With PBEsol in VASP 6.6.1, the electronic permittivity of 12 crystals that contain strontium is calculated in turn to find one within 0.10 of 4.76.

Earlier calculations give the minimum direct gap of each candidate:

```
candidate,minimum direct gap (eV)
SrTi2PbO6 (Imm2),2.16
SrTi2SnO6 (P4mm),2.12
SrZrO3 (P4/mbm),3.38
Sr2CaTe3 (P-3m1),2.35
SrTiO3 (R-3),3.70
SrCa2As2 (P-3m1),1.73
SrMg2As2 (P-3m1),1.52
SrHfO3 (P4mm),3.98
Sr2ZrTiO6 (Fm-3m),2.41
Sr2CdSe2F2 (P-4m2),1.89
SrHfO3 (Imma),4.06
Sr3ZrTi2O9 (P-3m1),2.40
```

Earlier results for crystals that contain strontium show that those with a larger minimum direct gap mostly have lower values of electronic permittivity. This guides the choice.

Calculated first, Sr2ZrTiO6 gives 5.35. This is above the target. A candidate with a larger minimum direct gap should help, and SrZrO3 has one, at 3.38 eV. Its result is 4.68. This is the crystal that was looked for, and the search ends.